Finding the biaxial strain in the (001) plane that gives BaSrTi2O6 (P4/mmm) a set mean nearest-neighbour distance

The question is which biaxial strain in the (001) plane brings the mean nearest-neighbour distance of BaSrTi2O6 (P4/mmm) to 2.1305 Å, within 0.0008 Å. Each run uses PBEsol in VASP. Runs can be made at -0.8, 0, +0.8 and +1.6 % and at no other settings.

At 0 %, the result is 2.1191 Å. So far the result is too low, and stretching a crystal usually moves its atoms apart. The search therefore moves to +0.8 %: 2.1245 Å. A linear estimate from the last two runs puts the target near +1.69 %. The closest setting, +1.6 %, yields 2.1301 Å. The result lies within tolerance, and the search is complete after three runs.